This search looks for the biaxial strain in the (001) plane that gives Ti3NbC4 (Pmmm) a mean nearest-neighbour distance of 2.144 Å, within 0.003 Å. Each run is a calculation with PBEsol in VASP. The calculations could be run only at -2.4, -1.2, 0, +1.2 and +2.4 %.

We start at 0 %. The result is 2.156 Å.

The value stands too high at this point. Because stretching a crystal usually moves its atoms apart, the right move is clear. The search goes to −2.4 %. There it finds 2.116 Å.

Drawing a straight line through the last two results points to about −0.7 %. The closest setting we can use is −1.2 %. It gives 2.142 Å.

This result is close enough to the target of 2.144 Å. The search is over after three runs.